### The strain along [001] under uniaxial stress at which LuYSi2O7 (C2) reaches a chosen band gap

The task is to find the strain along [001] under uniaxial stress at which the band gap of LuYSi2O7 (C2) reaches 4.68 eV, within 0.01 eV. We answer it with PBEsol calculations in VASP. Calculations are available only at -1.6, -0.8, 0, +0.8 and +1.6 %, so the answer has to be chosen from among these settings.

The first run, at +1.6 %, gives 4.76 eV.

We started at one end of the available settings, and the value there is too high. Only the settings on the opposite side can help, so the next run uses 0 % and yields 4.71 eV.

A straight line through the last two runs reaches the target at about -0.96 %. The nearest available setting is -0.8 %, which gives 4.68 eV.

Since this lies within the tolerance of the target value, we stop here, having made three runs in total.

Each run mentioned above appears once in the table that follows, in the order it was done.

| strain (%) | band gap (eV) |
|---|---|
| 1.6 | 4.76 |
| 0 | 4.71 |
| -0.8 | 4.68 |